The task: find, among 11 crystals that contain lutetium, one with a minimum direct gap of 5.49 eV, to within 0.20 eV. Each candidate is calculated separately with vdW-DF-cx in SIESTA.

From earlier calculations, the mean nearest-neighbour distance of each candidate is known:

| candidate | mean nearest-neighbour distance (Å) |
|---|---|
| Lu2H2C (I-4m2) | 2.1183 |
| Ca2LuTaO6 (P4/mmm) | 2.1424 |
| LuScO3 (I4/mcm) | 2.1456 |
| LuBO3 (R-3c) | 1.5607 |
| LuYO3 (I4/mcm) | 2.1807 |
| LaLuO3 (I4/mcm) | 2.2205 |
| Lu2AlGaO6 (Cm) | 1.9451 |
| LuAlO3 (I4/mcm) | 1.9567 |
| LuScSi2O7 (C2) | 1.7363 |
| Lu2NbAlO7 (Cm) | 1.8887 |
| LuYO3 (R32) | 2.2052 |

Among crystals that contain lutetium, earlier results link mean nearest-neighbour distance and minimum direct gap: those with a larger mean nearest-neighbour distance mostly have a smaller minimum direct gap. This helps us pick. We start with Lu2NbAlO7. The result is 4.04 eV. This is too low. So the next crystal should have a smaller mean nearest-neighbour distance. We take LuScSi2O7, with mean nearest-neighbour distance 1.7363 Å. It gives 4.83 eV. A straight line through the last two results puts the target at a mean nearest-neighbour distance of about 1.6090 Å. Of the remaining candidates, LuBO3 comes nearest (1.5607 Å). It gives 5.40 eV. This is the crystal we wanted. It took three runs.